## Finding a crystal with a set mean nearest-neighbour distance among crystals that contain molybdenum

To find a mean nearest-neighbour distance of 2.2298 Å, within 0.0200 Å, among 11 crystals that contain molybdenum, we calculate the mean nearest-neighbour distance of single candidates in turn, with r2SCAN in GPAW. We start from the mean atomic mass of the candidates, known in advance and given in the following table.

| candidate | structure | mean atomic mass (u) |
|---|---|---|
| Sr2CaMoO6 | Fm-3m | 41 |
| WMoSbAsP2 | Cm | 90 |
| WMoC | Pna2_1 | 97 |
| NbMoB4 | P6/mmm | 39 |
| HfMoSiC | R3m | 79 |
| Ta2Nb2VMoN6 | P-6 | 65 |
| Hf3Mo3C2N4 | P3m1 | 75 |
| TaCu5RhMo | Amm2 | 87 |
| Fe2MoB4 | Immm | 36 |
| WMo3Si8 | C2/m | 58 |
| MoSiC2 | P-4m2 | 37 |

Among crystals that contain molybdenum, a higher mean atomic mass has mostly gone together with a larger mean nearest-neighbour distance in earlier results, and this guides our choice.

Starting with WMoSbAsP2, we obtain 2.4241 Å. The result is above the target. We therefore try Hf3Mo3C2N4, with a lower mean atomic mass of 75 u, and obtain 2.2172 Å. The search is finished, since this crystal comes close enough to 2.2298 Å. It took two runs.